Our question is simple to state: what share of Si replaced by Pb brings the volume per atom of Si3Ge4Sn (I-42m) to 27.767 Å³, to within 0.400 Å³? Calculations with r2SCAN in the unnamed plane-wave code will tell us. Runs are available at 0, 33.3, 66.7 and 100 % and at no other settings.

To begin, we try 0 %. The result is 22.925 Å³. The value from the first run, made at the end of the range, is too low. The remaining settings all lie on one side, so 33.3 % comes next. It yields 25.210 Å³. Drawing a straight line through the last two results, we expect the target near 71 %. We run at 66.7 %, the closest setting we can use, and get 28.011 Å³. This is within the tolerance of the target, so the search ends here after three runs.

The runs described so far are summarised below, in the order in which they were done.

```
share replaced (%)  volume per atom (Å³)
0                                 22.925
33.3                              25.210
66.7                              28.011
```